# Finding the biaxial strain in the (0001) plane at which Na3Sb (P6_3/mmc) has a given minimum direct gap

Exercise: at which biaxial strain in the (0001) plane does the minimum direct gap of Na3Sb (P6_3/mmc) reach 1.06 eV, within 0.01 eV? We answer this with calculations using HSE06@PBE in GPAW. Before these calculations, the structures had been relaxed with PBEsol. The allowed settings are -0.8, 0, +0.8 and +1.6 %. We cannot run a calculation at any other setting.

First, a run at 0 %. This gives 1.03 eV. We are too low, but one run cannot show the way. The next run is at +0.8 %. It gives 1.00 eV. Draw a straight line through the last two results. It meets the target near -0.80 %. We run at -0.8 %, the closest setting. The result is 1.06 eV. This meets the target of 1.06 eV within the tolerance. The search took three runs.